The volume per atom of Hf2NbVC4 (Pmmm) should reach 10.996 Å³, within 0.020 Å³. The biaxial strain in the (001) plane needed for this is found by MACE-MPA-0 calculations in MACE. Only the settings -3, -2, -1 and 0 % are accessible to the calculations.

Starting at 0 %, the result is 11.456 Å³. As the value is too high and stretching a crystal usually gives it more volume, the next run uses -1 %. The result is 11.294 Å³.

Fitting a straight line to the last two runs puts the target near -2.8 %. At -3 %, the nearest available setting, the result is 10.983 Å³. This satisfies the target within tolerance, and the search ends.

Summary of all runs in order of execution:

| strain (%) | volume per atom (Å³) |
|---|---|
| 0 | 11.456 |
| -1 | 11.294 |
| -3 | 10.983 |